We search 8 crystals that contain fluorine for a crystal whose minimum direct gap is 10.32 eV to within 0.10 eV. Each candidate is calculated separately with G0W0@PBE, using VASP. Before these calculations, all structures were relaxed with a different method, PBEsol.

For all candidates, the mean atomic mass is known in advance:

```
candidate        mean atomic mass (u)
KBe2BO3F2 (R32)                 17.10
KSbF6 (Fm-3m)                   34.36
SrCaF4 (R-3m)                   33.95
SrIF (P4/nmm)                   77.84
SrClF (P4/nmm)                  47.36
ZnF2 (P3_121)                   34.46
CsRbSnF6 (P3m1)                 50.12
SrBrF (P4/nmm)                  62.17
```

The choice is guided by earlier results for crystals that contain fluorine, in which a higher mean atomic mass mostly goes with a smaller minimum direct gap. The search begins with SrCaF4 (R-3m), for which the minimum direct gap is 10.48 eV. This is too high, so we move to a crystal with a higher mean atomic mass: ZnF2, with 34.46 u. It gives 7.53 eV. The result is too low. Going to a lower mean atomic mass leads us to KSbF6 (mean atomic mass 34.36 u), with a result of 10.46 eV. After three runs, we stop the search without having found the crystal we were looking for. The rule we followed, together with the values obtained so far, places the wanted mean atomic mass between 34.36 u and 34.46 u. No candidate left on the list lies in that interval. The nearest value we obtained was 10.46 eV, for KSbF6.